Screening crystals that contain sulfur for a target band gap

Here the question is which of 15 crystals that contain sulfur reaches a band gap of 0.529 eV, give or take 0.100 eV. The band gap is computed for one candidate at a time, with HSE06 in VASP. The structures were not relaxed with the method used for these calculations. They come from an earlier relaxation with PBEsol. The following table lists the candidates together with their known mean atomic mass.

| candidate | structure | mean atomic mass (u) |
|---|---|---|
| Ag5PS4Cl2 | Amm2 | 64.1 |
| MgS | R3m | 28.2 |
| CrS | NiAs type | 42.0 |
| PdPtTeSeS2 | P1 | 95.4 |
| ZrS2 | Pca2_1 | 51.8 |
| MgCdS2 | I-42d | 50.2 |
| Mg2SeS | R3m | 39.9 |
| Mg5Cd3S8 | Cmm2 | 44.7 |
| Zn2SeS | Pmn2_1 | 60.4 |
| Zn4SeS3 | P3m1 | 54.6 |
| Li2AuAsS4 | P-42m | 51.8 |
| SnPb2TeS2 | C2/c | 120.8 |
| MgCdHgS3 | P3m1 | 72.2 |
| Mg2Cd2HgSe4S | Pm | 82.2 |
| Mg5TeS4 | R3m | 37.7 |

Among crystals that contain sulfur, a higher mean atomic mass has mostly gone with a smaller band gap in earlier results. This guides which candidate to try next.

1. Starting with Ag5PS4Cl2, we obtain 2.709 eV.
2. The result lies above the target, so we pick SnPb2TeS2, whose mean atomic mass of 120.8 u is higher. Its result is 0.539 eV.

This crystal meets the target within the tolerance, and no further candidates need to be checked.